**Screening crystals of space group C2/c for a given band gap**

Among 9 crystals of space group C2/c, one with a band gap of 2.6 eV, within 0.1 eV, is sought. Candidates are calculated one at a time with PBEsol in VASP. Geometries come from a prior relaxation with PBE.

Already available for each candidate is its mean atomic mass, as follows.

| candidate | mean atomic mass (u) |
|---|---|
| NaBiO2 | 65.99 |
| Ta2O5 | 63.13 |
| Na2LiAgO2 | 32.13 |
| Si2SnO6 | 30.10 |
| Ta2NbC3 | 81.81 |
| NaLiAg2O2 | 46.28 |
| Al2SiO5 | 20.26 |
| Nb2O5 | 37.97 |
| Co2Ir | 103.36 |

Within crystals of space group C2/c, mean atomic mass and band gap mostly move in opposite directions in earlier results, with a higher mean atomic mass giving a smaller band gap. This guides which candidate comes next.

The first calculation, for NaBiO2, gives 1.1 eV. The value falls short, so the next candidate has a lower mean atomic mass: Nb2O5 (37.97 u), giving 2.6 eV. This crystal meets the target within the tolerance, which ends the search.